Picking one of the sheets that contain germanium by its band gap

Here is the question. Which of these 11 sheets that contain germanium has a band gap of 1.54 eV, within 0.06 eV? We calculate the band gap one candidate at a time, with PBE+D3(BJ) in VASP.

Earlier calculations already give the mean nearest-neighbour distance for each candidate. The table shows them.

| candidate | form | mean nearest-neighbour distance (Å) |
|---|---|---|
| Cr2SiGeTe6 | single layer | 2.56 |
| Zn2GeP2Cl2 | 2 layers | 2.29 |
| CdGe2SnTe2 | 2 layers | 2.70 |
| VGeBC | 2 layers | 1.96 |
| CdGeBr6 | 2 layers | 2.55 |
| Tl2GePbTe2 | 2 layers | 2.83 |
| Si3GeC2O4 | 2 layers | 1.73 |
| GeS2 | 3 layers | 2.25 |
| VRhGe2Te6 | single layer | 2.60 |
| GeSnS4 | 2 layers | 2.46 |
| Ge2CO2 | 3 layers | 1.85 |

Among sheets that contain germanium, earlier results link the two properties. A larger mean nearest-neighbour distance mostly comes with a smaller band gap. That guides the next choice.

Take Si3GeC2O4 first. It gives 1.69 eV. The result is too high, so the next mean nearest-neighbour distance should be larger. Ge2CO2 has 1.85 Å. It gives 1.53 eV. The target of 1.54 eV is met by Ge2CO2, with 1.53 eV.